I ask at which strain along [0001] under uniaxial stress the Fermi velocity of FeNi3 (R-3m) reaches 2.760 ×10⁵ m/s, within 0.005 ×10⁵ m/s, and answer it with PBEsol calculations in Quantum ESPRESSO 7.5. The available settings are limited to -3.6, -2.4, -1.2 and 0 %. No other settings can be run.

I start at −3.6 % and obtain 2.688 ×10⁵ m/s. The first run used a setting at one end of the available range, and its result was too low. Only the settings on one side of it are left, so I run −2.4 % next. It gives 2.730 ×10⁵ m/s. Drawing a straight line through the two latest results, I expect the target at roughly −1.5 %. The nearest setting I can use is −1.2 %. It gives 2.761 ×10⁵ m/s. This meets the target of 2.760 ×10⁵ m/s within the tolerance, so no further run is needed.